Screening of crystals that contain arsenic for a target density

Which of 9 crystals that contain arsenic has a density of 4.35 g/cm³ within 0.08 g/cm³? To answer this, candidates were calculated one after another using PW91 as implemented in SIESTA. The candidates and their known mean atomic mass are as follows.

| candidate | mean atomic mass (u) |
|---|---|
| Hg2AsBr (R3m) | 139 |
| Al4In2As5P (Cm) | 62 |
| Al2GaSb2As (Pm) | 74 |
| GaInBiAs (R3m) | 117 |
| GaInSbAs (R3m) | 95 |
| GaAs (wurtzite) | 72 |
| B2AsN (R3m) | 28 |
| Ga4SbAsP2 (I-4) | 67 |
| Mg2AsI (P3m1) | 63 |

Among crystals that contain arsenic, a higher mean atomic mass has in earlier results mostly gone with a higher density. The selection of candidates was guided accordingly.

Starting with Mg2AsI, the calculated density is 3.73 g/cm³. Since the result is too low, a candidate with a higher mean atomic mass was selected, namely Al2GaSb2As (74 u), which gives 4.35 g/cm³. Its value matches the target of 4.35 g/cm³ within the tolerance, so this is the crystal being looked for.